Matching a target bulk modulus within crystals of space group P3m1

A crystal is sought among 12 crystals of space group P3m1 whose bulk modulus lies within 4.00 GPa of 49.23 GPa. The candidates are calculated in turn with PBE, run in VASP 6.6.1.

Earlier calculations give the following values of mean nearest-neighbour distance for the candidates.

```
candidate,mean nearest-neighbour distance (Å)
GaIn2As3,2.58
GaInN2,2.02
TaSi3C4,1.93
GeSn,2.64
Ca3Se2S,2.93
CaTiSO2,2.14
Cd2HgTe2Se,2.79
MgCd3Te4,2.85
ZnCd2HgTe4,2.80
Mg2HgTe2S,2.66
AlIn2Sb3,2.78
HgSnPN,2.26
```

For crystals of space group P3m1, earlier results suggest that a larger mean nearest-neighbour distance usually comes with a lower bulk modulus, so the choice follows that trend.

For AlIn2Sb3, chosen first, the result is 40.40 GPa.

This is too low, so a crystal with a smaller mean nearest-neighbour distance is taken next: Mg2HgTe2S, with 2.66 Å. It gives 38.46 GPa.

Against the rule of thumb, Mg2HgTe2S lies further from the target than the previous candidate. Factors other than the mean nearest-neighbour distance also play a part. The search continues. A candidate with a smaller mean nearest-neighbour distance should bring the value up. The next one is GaIn2As3, whose mean nearest-neighbour distance is 2.58 Å, and it gives 51.33 GPa.

Its result lies within the tolerance, so this is the crystal that was looked for.